The volume per atom of Li2O (antifluorite) is to be brought to 10.3 Å³, within 0.5 Å³, by a suitable choice of share of O replaced by Se. The calculations use PBEsol in Quantum ESPRESSO 7.5. The choice is limited to 0, 25, 75 and 100 %, since these are the only settings at which runs can be made.

At 0 %, the first run yields 8.0 Å³. The first run used a setting at one end of the available range, and its result was too low. Only settings on one side of it remain, so the next run uses 75 %, which gives 14.8 Å³. The last two results, joined by a straight line, reach the target at about 25 %. A run at 25 %, the nearest setting, gives 10.3 Å³. The target, 10.3 Å³, is reached within the tolerance, so the search ends.